**Screening of crystals that contain magnesium with respect to formation energy**

For a set of 14 crystals that contain magnesium, a candidate with a formation energy of −0.7191 eV/atom, within 0.0800 eV/atom, was sought. The calculations were performed with SevenNet 0.13.0 and SevenNet-0, one candidate at a time.

For each candidate, the mean nearest-neighbour distance obtained in earlier calculations is summarized in the table below.

```
candidate    structure  mean nearest-neighbour distance (Å)
MgSn4Se2S3          Cm                               2.7298
Mg3As2           Pn-3m                               2.6940
Mg3N2             R-3c                               2.1022
Mg2Zn3Cd3O8       P3m1                               2.0323
Mg3CdN           Pm-3m                               2.3892
MgZn2O3             Cm                               1.9959
Li2MgGeO4         C2/m                               1.9860
Mg3B5C            Amm2                               1.9569
Mg3Zn2CdO6        P31m                               2.0170
MgCoAu            Amm2                               2.5596
MgPd2Pt5        I4/mmm                               2.7851
MgGeO3             R32                               1.9501
MgGeO3            Cmcm                               1.9540
CaMgZn2O4        P-42m                               2.0464
```

Candidates were selected with the help of earlier results for crystals that contain magnesium, which show that a larger mean nearest-neighbour distance mostly coincides with a higher formation energy.

1. The calculation for MgGeO3 (Cmcm), chosen as the first candidate, yielded −2.0347 eV/atom.
2. A crystal with a larger mean nearest-neighbour distance was required, since the result was too low. For Mg3CdN, with 2.3892 Å, the calculation yielded −0.3235 eV/atom.
3. Since the value exceeded the target, Mg3N2, with a smaller mean nearest-neighbour distance of 2.1022 Å, was calculated next, yielding −0.7448 eV/atom.

Since this result lies within the tolerance, the search was concluded with this crystal.